Task: find which of 10 crystals that contain selenium has a minimum direct gap of 2.36 eV, within 0.09 eV. Minimum direct gap calculated one candidate at a time with WC in FLEUR MaX-R8.1. Structures relaxed beforehand with r2SCAN.

Table of candidates with mean atomic mass, known in advance:

```
candidate	structure	mean atomic mass (u)
Rb2Se	antifluorite	83.30
Pb2SeS	P4/mmm	131.36
Mg4TeSe3	Pm-3m	57.72
KAuSe	Cmcm	105.01
Rb2SeCl6	Fm-3m	51.40
CaMg3Se4	Cm	53.61
Pb5Te2SeS2	I4mm	143.43
MgCdSeS	Pmm2	61.94
SnPbSeS	R3m	109.24
Ca2TeSe	R-3m	71.68
```

Earlier results for crystals that contain selenium show that a higher mean atomic mass mostly goes with a smaller minimum direct gap. This guides the choice of candidates here.

Began with MgCdSeS, which gives 1.50 eV. To bring the result up, Rb2SeCl6 is calculated next, with a lower mean atomic mass of 51.40 u. It gives 2.71 eV. From the last two results, linearly, target at mean atomic mass ≈ 54.45 u. CaMg3Se4 comes closest with 53.61 u and gives 2.42 eV. That meets the target of 2.36 eV, so this crystal is the one looked for. Stopped after three runs.